At which pressure does the mean nearest-neighbour distance of In5Ni2Ag2Bi (P3m1) come to 2.7070 Å, to within 0.0009 Å? Calculations with LDA in CP2K are used to find out. Settings other than 0, 0.5, 1, 1.5 and 2 GPa cannot be run.

Run 1 at 1 GPa gives 2.7156 Å.

Pressure usually brings the atoms closer together, and the value so far is too high. The next run accordingly uses 2 GPa and yields 2.7067 Å. The result is within the tolerance, so no further runs are needed. Total: two runs.